For BP (zinc blende), the share of P replaced by N is sought at which the Young's modulus equals 381.9 GPa within 20.0 GPa. All runs use PET-OMAD-S in UPET. Calculations are available only at the following settings: 0, 33.3, 66.7 and 100 %.

A first calculation at 100 % returns 771.9 GPa. Too high a value at the very first setting, which lies at one end of the range, leaves settings on one side only. Of these, 66.7 % is tried next and gives 505.8 GPa.

The last step went the right way but not far enough, so the next run goes further, to 33.3 %. It gives 393.4 GPa. That result meets the target of 381.9 GPa within the tolerance, so no further runs are needed.